# Matching the entropy at 298 K of BP (zinc blende) to a target by changing the share of B replaced by Ga

We search for the share of B replaced by Ga that brings the entropy at 298 K of BP (zinc blende) to 15 J/(K·mol of atoms) ± 1 J/(K·mol of atoms). All runs use PET-OMAD-S in UPET. The available settings are 0, 25, 50, 75 and 100 %. No other settings can be run.

At 50 %, the first run gives 19 J/(K·mol of atoms). Too high. A second run at 25 % is needed to see the trend. It gives 15 J/(K·mol of atoms). This lies within the tolerance. The search stops here, after two runs.